**Data for Sn2Se3S (Pm): volume per atom against strain along [001] under uniaxial stress**

For Sn2Se3S (Pm), the strain along [001] under uniaxial stress is to be found at which the volume per atom equals 24.75 Å³ to within 0.01 Å³. The question is answered by calculations with PBE+D3(BJ), using GPAW 26.7.0. No settings other than 0, +0.8, +1.6 and +2.4 % were considered in the calculations.

At 0 %, the first run yields 24.70 Å³.

The next run used +0.8 %, which gave 24.77 Å³. This setting was chosen on the side indicated by physics, since stretching a crystal usually gives it more volume and the preceding value was too low.

No setting met the tolerance. The target 24.75 Å³ lies between the results for the neighbouring settings 0 % and +0.8 %, but neither result falls within the tolerance. The closest result, 24.77 Å³, was obtained with +0.8 %. A linear interpolation between the two results reaches the target at about +0.57 %.